Which of 8 crystals of space group Amm2 has a density of states near the Fermi level of 0.17 states/eV per atom, within 0.02 states/eV per atom? This is found by calculations with LDA in Quantum ESPRESSO 7.5, one candidate at a time. A separate method, rev-vdW-DF2, was used earlier to relax the structures.

The candidates are listed below, with their known mean atomic mass.

\begin{tabular}{lr}
\hline
candidate & mean atomic mass (u) \\
\hline
Au2ICl & 139.07 \\
CoNiN2Cl2 & 36.09 \\
ReWO6 & 58.26 \\
HgPbS2 & 117.98 \\
CoAgO4 & 38.47 \\
ReMoO6 & 47.27 \\
Hg2SeS & 128.05 \\
ZnNiN2Cl2 & 37.16 \\
\hline
\end{tabular}

For crystals of space group Amm2, earlier results indicate that a higher mean atomic mass mostly goes with a lower density of states near the Fermi level. The candidates are chosen with this in mind. The first choice is ZnNiN2Cl2, with a result of 0.42 states/eV per atom. Too high a value is found. Next comes HgPbS2, whose mean atomic mass is higher, at 117.98 u. The result is 0.37 states/eV per atom. This is too high. So a crystal with a higher mean atomic mass is taken next: Au2ICl, with 139.07 u. It gives 0.16 states/eV per atom. The target of 0.17 states/eV per atom is met by this crystal. The search stops here.